Out of 9 crystals that contain indium, the search looks for one with a band gap of 1.99 eV ± 0.10 eV. Each candidate is calculated in turn with rSCAN in VASP 6.6.1. Before the present calculations, each structure was relaxed with PBE.

The following table gives the known mean atomic mass for all candidates.

\begin{tabular}{lrr}
\hline
candidate & structure & mean atomic mass (u) \\
\hline
YAl2InO6 & R32 & 35.37 \\
InB3Sb4 & Pmm2 & 79.29 \\
ScInSi2O7 & C2 & 29.81 \\
Ti3InN4 & Pm-3m & 39.31 \\
GaIn3O6 & R3 & 51.02 \\
GaInBi2O6 & P-6m2 & 69.85 \\
Al2In2BN5 & R3m & 36.44 \\
ZnInAg6 & P4/mmm & 103.43 \\
GaIn2BiO6 & R3 & 60.43 \\
\hline
\end{tabular}

The choice of candidate is guided by earlier results for crystals that contain indium: where the mean atomic mass is higher, the band gap is mostly smaller. For ScInSi2O7, the first crystal calculated, the band gap is 4.04 eV. As the result exceeds the target, the next candidate should have a higher mean atomic mass. GaInBi2O6, with 69.85 u, yields 1.63 eV. The straight line through the two most recent results reaches the target at a mean atomic mass of about 63.87 u. GaIn2BiO6, whose mean atomic mass of 60.43 u is nearest, yields 2.01 eV. This value lies within the tolerance, which identifies the crystal sought. The search stops after three runs.